Density across crystals of space group Pmmm and choice of a crystal with the wanted value

Among 11 crystals of space group Pmmm, one with a density of 11.79 g/cm³ to within 0.40 g/cm³ was sought. Candidates were calculated one at a time with PBE in the unnamed code.

Each candidate's mean atomic mass, known before the search, is shown below.

```
candidate,mean atomic mass (u)
CsBr,106
Ta5W,181
Hg2O,139
CuSnO,66
Lu3Pb3As2,162
Cu6Au2H,86
RbYP,68
Nb3CdB,80
BAs,43
HfC4,45
SrSb2H,83
```

The choice of candidates was guided by earlier results for crystals of space group Pmmm, in which those with a higher mean atomic mass mostly show a higher density. First in line is Nb3CdB, yielding 7.41 g/cm³. Below target. Next is Hg2O, chosen for its higher mean atomic mass (139 u), with the result 12.68 g/cm³. The value lies above the target. The search therefore moves to Cu6Au2H, whose mean atomic mass of 86 u is lower, and obtains 11.54 g/cm³. Because this result lies within the tolerance, this crystal is the one sought, identified after three runs.